The task is to find, among 14 crystals of four elements, one with a maximum zone-centre phonon frequency without LO shift of 284.66 cm⁻¹ within 20.00 cm⁻¹. The maximum zone-centre phonon frequency without LO shift is calculated with SevenNet-l3i5+D3(BJ) in SevenNet, candidate by candidate.

The table lists the volume per atom of each candidate as obtained in earlier calculations.

```
candidate           volume per atom (Å³)
In2Cd3SnO8 (Cm)                    14.56
Ba3HfTi2O9 (Amm2)                  13.75
BaMgTeSe (R3m)                     29.72
MgCdSn2O6 (R3)                     12.31
Al2GaInO6 (R3)                      9.82
MgZn3HgS5 (R3m)                    21.26
GaInSbP (Pmm2)                     26.92
LaAgSO (P3m1)                      21.58
TiSn2Se3S3 (P3m1)                  22.59
Sb6Te6Se2S (Cm)                    28.91
CaMgH4O4 (C2/m)                     9.31
BaSrSO (R3m)                       23.89
Zn5TeSe2S2 (I-4m2)                 22.43
Mg2TiGeO6 (R3)                     10.10
```

Among crystals of four elements, a larger volume per atom has mostly gone with a lower maximum zone-centre phonon frequency without LO shift in earlier results, and the choice follows this.

The first calculation, for MgZn3HgS5, gives 381.23 cm⁻¹. This is too high, so next is a crystal with a larger volume per atom: LaAgSO, with 21.58 Å³. It gives 276.69 cm⁻¹. With the target, 284.66 cm⁻¹, met, this is the crystal sought. The search ends after two runs.